We look for the biaxial strain in the (001) plane at which SiGeSn2 (P-4m2) has an in-plane stress of 0.4 GPa, within 0.1 GPa, using PBEsol calculations in VASP. Calculations are available only at the following settings: -1, -0.5, +0.5 and +1 %.

A first calculation at -1 % yields -1.0 GPa. The value so far is too low. Since more stretching needs more tensile stress, the next run moves to -0.5 %, which gives -0.5 GPa. The last two runs, joined by a straight line, point to about +0.40 %. The run at +0.5 %, the nearest setting, gives 0.4 GPa. This lies within the tolerance of the target, so the search ends after three runs.

Each run mentioned so far appears in the table below, listed in the order of calculation.

| strain (%) | in-plane stress (GPa) |
|---|---|
| -1 | -1.0 |
| -0.5 | -0.5 |
| 0.5 | 0.4 |